At which biaxial strain in the (100) plane does the density of states near the Fermi level of RuCS (Pmn2_1) reach 0.25 states/eV per atom, within 0.01 states/eV per atom? We answer this with PBE calculations in VASP 6.6.1. Only a fixed set of settings can be used. These are -3.6, -2.4, -1.2 and 0 %.

Our first calculation is at 0 %. It yields 0.22 states/eV per atom. The first run used the setting at one end of the range, and its result was too low. Only settings on one side remain. The next run uses -2.4 % and gives 0.28 states/eV per atom. A linear estimate puts the target at about -1.2 %. We choose the nearest setting, -1.2 %. The run gives 0.25 states/eV per atom. This is close enough to 0.25 states/eV per atom. The search ends after three runs.

The runs are summed up in the table that follows. They appear in the order in which they were made.

```json
[
  {"strain (%)": 0, "DOS within 0.2 eV of the Fermi level (states/eV per atom)": 0.22},
  {"strain (%)": -2.4, "DOS within 0.2 eV of the Fermi level (states/eV per atom)": 0.28},
  {"strain (%)": -1.2, "DOS within 0.2 eV of the Fermi level (states/eV per atom)": 0.25}
]
```